Number of layers as a handle on the ionisation energy of PtS2 (CdI2 type)

The question is at which number of layers the ionisation energy of PtS2 (CdI2 type) reaches 6.25 eV, within 0.04 eV. I answered it with PBE calculations in CP2K 2026.2. For the geometries, I used structures that had already been relaxed with rev-vdW-DF2, a different method. Keep in mind that runs are only possible at 1, 2, 3 and 4 layers, so the answer has to be one of those settings.

The first run, at 3 layers, gives 5.49 eV. That's too low, and from one run there's no telling which way to go, so the second run is at 2 layers. It gives 5.57 eV.

The value moved towards the target without reaching it, so 1 layer, further along, is next. It comes out at 6.28 eV. That's within the tolerance, so the search is done.

Here are all the runs described above, in the order I ran them:

| layers | ionisation energy (eV) |
|---|---|
| 3 | 5.49 |
| 2 | 5.57 |
| 1 | 6.28 |